The task is to find, among 13 films with (111) faces, a crystal with a surface energy of 0.386 J/m² to within 0.060 J/m². Each candidate is calculated in turn with PBE in VASP. For each candidate, the mean nearest-neighbour distance has already been calculated, and these values are collected in the following table.

| candidate | crystal structure | film | mean nearest-neighbour distance (Å) |
|---|---|---|---|
| GaNi3(111) | Cu3Au type | 8.3 Å | 2.492 |
| MnNi3(111) | Cu3Au type | 6.2 Å | 2.491 |
| AuBi2(111) | fluorite | 16.4 Å | 3.060 |
| Mo(111) | bcc | 4.6 Å | 2.470 |
| PbF2(111) | fluorite | 13.8 Å | 2.507 |
| AuPt3(111) | Cu3Au type | 11.6 Å | 2.812 |
| FePd3(111) | Cu3Au type | 9.0 Å | 2.639 |
| CdAu3(111) | Cu3Au type | 4.9 Å | 2.949 |
| MgTe2(111) | Pa-3 | 12.3 Å | 2.827 |
| LiZn(111) | Fd-3m | 7.1 Å | 2.576 |
| Al3Ag(111) | Cu3Au type | 9.4 Å | 2.857 |
| Mg2Sn(111) | antifluorite | 3.9 Å | 2.887 |
| Al3Ni(111) | Cu3Au type | 13.3 Å | 2.608 |

Among films with (111) faces, a larger mean nearest-neighbour distance has mostly gone with a lower surface energy in earlier results, which helped direct the search. The search starts with Al3Ag(111), for which the surface energy is 0.566 J/m². To bring the result down, we choose a crystal with a larger mean nearest-neighbour distance, Mg2Sn(111) at 2.887 Å, which gives 0.500 J/m². The value exceeds the target, so the next candidate has a larger mean nearest-neighbour distance. This is CdAu3(111), with 2.949 Å, and it gives 0.594 J/m². The result for CdAu3(111) runs against the rule of thumb and away from the target, indicating that the mean nearest-neighbour distance does not fully determine it. The search proceeds. Since the result lies above the target, we turn to a crystal with a larger mean nearest-neighbour distance, namely AuBi2(111) (3.060 Å), which yields 0.411 J/m². This is the crystal that was sought, and the search ends here.